Here I determine, with PBEsol calculations in VASP, the biaxial strain in the (010) plane at which NbInO4 (Cmmm) has a volume per atom of 12.56 Å³ within 0.03 Å³. My calculations cover 0, +1.2, +2.4 and +3.6 % and nothing else.

The first run, at 0 %, gives 12.33 Å³. The last result was too low. Since stretching a crystal usually gives it more volume, the target lies toward +2.4 %, and that run gave 12.75 Å³.

A linear estimate from the last two runs puts the target near +1.3 %, so I run at +1.2 %, the closest available setting. It gives 12.54 Å³. This is within the tolerance, so I stopped after three runs.